## Searching among crystals of space group R3m that contain sulfur for a wanted minimum direct gap

The task is to find, among 11 crystals of space group R3m that contain sulfur, one whose minimum direct gap is 1.153 eV, within 0.040 eV. Candidates are calculated one after another with PBE+D3(BJ) in Quantum ESPRESSO 7.5. For each candidate, the volume per atom from earlier calculations is listed here.

| candidate | volume per atom (Å³) |
|---|---|
| BiSb3S6 | 24.028 |
| In4TeSeS2 | 28.922 |
| CdZnS2 | 22.063 |
| InBi3Se3S3 | 25.966 |
| BeGeS3 | 18.602 |
| InBi2SbS6 | 24.123 |
| InSb3Se3S3 | 24.562 |
| Ga4Se3S | 23.555 |
| Bi2TeSeS | 28.672 |
| Bi4Te3S3 | 29.167 |
| ZnAl2S4 | 19.086 |

Earlier results for crystals of space group R3m that contain sulfur show that those with a larger volume per atom mostly have a smaller minimum direct gap. We use this to guide the choice.

1. First up is InBi2SbS6, which gives 0.623 eV.
2. The result is below the target, which points to a crystal with a smaller volume per atom. For ZnAl2S4, with a volume per atom of 19.086 Å³, the value obtained is 0.925 eV.
3. That's too low, so next is a crystal with a smaller volume per atom: BeGeS3, at 18.602 Å³. It gives 1.133 eV.

This is the crystal we were looking for, so the search ends here.